### Searching crystals of space group P422 for a target shear modulus

The question here is which of 8 crystals of space group P422 has a shear modulus of 76.9 GPa, within 3.0 GPa. We calculate the shear modulus one candidate at a time, with PET-OMat-S in UPET.

From earlier calculations, the mean nearest-neighbour distance of every candidate is already known:

```
candidate	mean nearest-neighbour distance (Å)
TaNbS8	2.2477
ZrHfGe2O8	1.8744
TaNbSe8	2.6138
Nb8AlNi2Si	2.5836
In8Ni2AgAu	2.8347
TaWS8	2.2894
TaNbTe8	2.8845
Zn2Al8NiCu	2.5246
```

In earlier results for crystals of space group P422, the shear modulus was mostly lower where the mean nearest-neighbour distance was larger. We use that to pick the next candidate.

First up is TaNbTe8. The calculation gives a shear modulus of 11.7 GPa. The result is below the target. Next is ZrHfGe2O8, whose mean nearest-neighbour distance is smaller at 1.8744 Å, and it comes out at 76.4 GPa. Since the value is within the tolerance, this is the crystal the search was meant to find.